## Finding a crystal with a given minimum optical phonon frequency among crystals of space group I-42d

Among 15 crystals of space group I-42d, we looked for one with a minimum optical phonon frequency of 159.74 cm⁻¹, allowing 5.00 cm⁻¹, and evaluated the candidates one by one with PET-OMat-S in UPET. The bulk modulus of every candidate is available from earlier calculations and is collected here.

```
candidate  bulk modulus (GPa)
MgHgS2                  52.48
AlGaBi2                 35.33
InCuSe2                 53.79
MgHgTe2                 34.71
ZnSiAs2                 66.81
LiInTe2                 22.65
LiYS2                   31.89
SiSnC2                 161.14
SnSe2                    8.33
KMnO2                   46.35
MgZnSe2                 49.97
ZnGeN2                 158.12
Tl2GeTe                 28.23
CuPbP2                  62.99
CdSnAs2                 42.32
```

In earlier results for crystals of space group I-42d, the minimum optical phonon frequency was mostly higher where the bulk modulus was higher. The search uses this as a guide. Starting with ZnSiAs2, we obtain 80.27 cm⁻¹. Since the result is too low, we chose ZnGeN2, whose bulk modulus is higher at 158.12 GPa, and obtained 162.06 cm⁻¹. At 162.06 cm⁻¹, ZnGeN2 meets the target, which completes the search.